Finding the biaxial strain in the (111) plane at which Tl2SiF6 (Fm-3m) reaches a chosen volume per atom

For Tl2SiF6 (Fm-3m), the question is what biaxial strain in the (111) plane gives a volume per atom of 16.76 Å³, within 0.02 Å³. Runs at different settings were calculated in CP2K 2026.2 with rev-vdW-DF2. It should be kept in mind that runs are possible only at -3, -2, -1 and 0 %.

A first run is made at -1 %, and it gives 16.97 Å³. At this stage the value is too high. Since stretching a crystal usually gives it more volume, the search moved to -2 %, and the calculation there gave 16.76 Å³. This meets the target of 16.76 Å³ within the tolerance, and the search ends.